Here the search runs over 13 germanium-doped crystals. The aim is a substitution energy of 2.9 eV, within 0.2 eV, and each candidate is calculated separately with r2SCAN+D3(BJ)-ATM in the unnamed code. The table below lists the change in volume per atom of each candidate, as known from earlier calculations.

```json
[
  {"candidate": "BiAs2S4", "crystal structure": "P1", "defect": "Ge-doped, cell of 28 atoms", "change in volume (%)": -0.696},
  {"candidate": "SrBi2O6", "crystal structure": "P-31m", "defect": "Ge-doped, cell of 27 atoms", "change in volume (%)": -3.359},
  {"candidate": "SrSiO3", "crystal structure": "cubic perovskite", "defect": "Ge-doped, cell of 40 atoms", "change in volume (%)": 1.503},
  {"candidate": "CdCN2", "crystal structure": "R-3m", "defect": "Ge-doped, cell of 64 atoms", "change in volume (%)": 1.520},
  {"candidate": "Zn2PN3", "crystal structure": "Cmc2_1", "defect": "Ge-doped, cell of 36 atoms", "change in volume (%)": 1.836},
  {"candidate": "MoSe2", "crystal structure": "P6_3/mmc", "defect": "Ge-doped, cell of 24 atoms", "change in volume (%)": 2.394},
  {"candidate": "CdSnO3", "crystal structure": "Pnma", "defect": "Ge-doped, cell of 40 atoms", "change in volume (%)": -1.866},
  {"candidate": "Nb2O5", "crystal structure": "C2/c", "defect": "Ge-doped, cell of 28 atoms", "change in volume (%)": -1.820},
  {"candidate": "SrGa2Au2", "crystal structure": "Cmme", "defect": "Ge-doped, cell of 30 atoms", "change in volume (%)": -0.007},
  {"candidate": "Ca3SnO", "crystal structure": "Pm-3m", "defect": "Ge-doped, cell of 40 atoms", "change in volume (%)": -0.852},
  {"candidate": "Ga6In2Sb3As5", "crystal structure": "P3m1", "defect": "Ge-doped, cell of 48 atoms", "change in volume (%)": -1.214},
  {"candidate": "ZnCu2SiS4", "crystal structure": "Pmn2_1", "defect": "Ge-doped, cell of 32 atoms", "change in volume (%)": 0.856},
  {"candidate": "WSi2", "crystal structure": "P6_222", "defect": "Ge-doped, cell of 27 atoms", "change in volume (%)": 0.694}
]
```

Earlier results for germanium-doped crystals show that those with a larger change in volume per atom mostly have a higher substitution energy. This guides the choice of the next candidate.

First we calculate Ge-doped BiAs2S4, which gives 0.5 eV. This is too low, so the next candidate should have a larger change in volume per atom: Ge-doped SrSiO3, with a change in volume per atom of 1.503 %. It gives 2.9 eV. Since the result is within the tolerance, the search has found its crystal.